## Adjustment of the biaxial strain in the (0001) plane to reach a chosen effective electron mass for WMoSeS3 (P3m1)

Target: an effective electron mass of 0.83 mₑ for WMoSeS3 (P3m1), within 0.01 mₑ. The setting varied is biaxial strain in the (0001) plane, and each run is carried out with GFN1-xTB in tblite. No intermediate settings are available, as runs are limited to -1, 0, +1 and +2 %.

We start at −1 %, which gives 0.94 mₑ.

The first run used a setting at the end of the available range, and its result was too high. Only settings on one side therefore remain, and the next to try is +1 %, which gives 0.83 mₑ. The result is close enough to 0.83 mₑ, and the search stops here after two runs.